Problem: which of the 13 crystals that contain aluminium has a Young's modulus of 105.4 GPa, to within 9.0 GPa? The Young's modulus is calculated with MACE-MPA-0 in MACE, one candidate at a time. The following table lists the formation energy for each candidate, taken from earlier calculations.

```
candidate	formation energy (eV/atom)
Al8Sb4As3P (R3m)	-0.2988
AlRu2Mo (Heusler)	-0.2968
TiAlIr4 (F-43m)	-0.2063
Ti6AlGaC2 (P4/mmm)	-0.6358
Sc3AlGaN5 (R3m)	-1.4045
YAl4InN6 (Cm)	-1.1078
Ti3Al3Co2IrRu3 (Imm2)	-0.7848
Al4In3As6P (Cm)	-0.3758
CaAl2Ga2 (Imm2)	-0.3010
AlGaInSbAs2 (C2)	-0.2628
Ti3Al2Ga (P2/m)	-0.4386
La2Al4Ag3Au3 (Amm2)	-0.5155
Al3CuP2Te2 (P-4m2)	-0.4537
```

We are guided by earlier results for crystals that contain aluminium: where the formation energy is higher, the Young's modulus is mostly lower. The calculation for Sc3AlGaN5, taken first, gives 308.9 GPa. The value is too high. Moving to a higher formation energy, La2Al4Ag3Au3 (−0.5155 eV/atom) gives 107.2 GPa. This is the crystal we were looking for, so the search ends here.